**Strain along [010] under uniaxial stress as a control on the band gap of NaCO2 (P2_1/c)**

We want the band gap of NaCO2 (P2_1/c) at 5.77 eV, within 0.01 eV. Calculations with GLLB-SC in GPAW 26.7.0 tell us which strain along [010] under uniaxial stress achieves this. Before these calculations, we relax the crystal structures with PBEsol. The answer has to come from a fixed set of settings, because runs are possible only at -1, -0.5, 0, +0.5 and +1 %.

We begin at 0 %, which gives 5.74 eV.

The value lies below the target. A single run gives no direction, so we add a second run at -0.5 %, which gives 5.77 eV. That value lies close enough to the target, 5.77 eV, and we stop after two runs.